## Biaxial strain in the (001) plane needed to reach a target effective hole mass in CaTiO3 (Pnma)

At which biaxial strain in the (001) plane does the effective hole mass of CaTiO3 (Pnma) reach 1.57 mₑ, within 0.06 mₑ? This is answered here by calculations with PBEsol in Quantum ESPRESSO 7.5. The runs were limited to -1, 0, +1 and +2 %, and any answer has to be chosen from among these settings.

The first run, at 0 %, gives 0.77 mₑ. This is too low, and with only one run it is not yet clear which way to go. A second run is therefore made at +2 %, giving 1.90 mₑ. From the last two runs, a linear estimate places the target at roughly +1.4 %. The next run is at +1 %, the closest available setting, and yields 1.60 mₑ. That result is close enough to the target of 1.57 mₑ, and no further runs are needed.